At what biaxial strain in its plane does the electron affinity of ZnCdCl4 (single layer) equal 3.964 eV to within 0.009 eV? This is determined by PBE calculations in VASP 6.6.1. The set of permitted settings is restricted to 0, +0.5, +1 and +2 %.

The search begins at 0 %, where the value obtained is 3.875 eV.

An extreme setting was used first and gave a value below the target. The search is thus confined to the settings on the opposite side, of which +0.5 % is taken next. It yields 3.918 eV.

A straight line through the two most recent runs puts the target at roughly +1.03 %. The next run uses +1 %, the closest possible setting, and yields 3.962 eV.

The deviation from 3.964 eV is within the tolerance. The search is complete after three runs.